The question is at which biaxial strain in the (001) plane the minimum direct gap of BP (zinc blende) reaches 3.0 eV, within 0.1 eV. I answered it with WC calculations in SIESTA 5.4.2. Runs are restricted to the following settings: 0, +0.8, +1.6 and +2.4 %.

At +1.6 %, the first calculation gives 3.2 eV. The value is above the target. With a single point the direction is unknown, so I tried +2.4 % next, which gives 3.0 eV. That result is within the tolerance of the target, which ends the search.